Finding the biaxial strain in the (0001) plane that sets the density of ZrTe2 (CdI2 type)

This search looks for the biaxial strain in the (0001) plane at which ZrTe2 (CdI2 type) has a density of 6.611 g/cm³, within 0.010 g/cm³. Each run uses PBE+D3(BJ) in VASP 6.6.1. Runs are available only at -0.75, 0, +0.75 and +1.5 %.

The first setting is 0 %. It gives 6.762 g/cm³.
The last result was too high. The next setting was chosen on the side indicated by a known effect. That effect is that stretching a crystal usually lowers its density. With +1.5 %, the value is 6.609 g/cm³.
The value 6.609 g/cm³ at +1.5 % lies within the tolerance. The target of 6.611 g/cm³ is reached.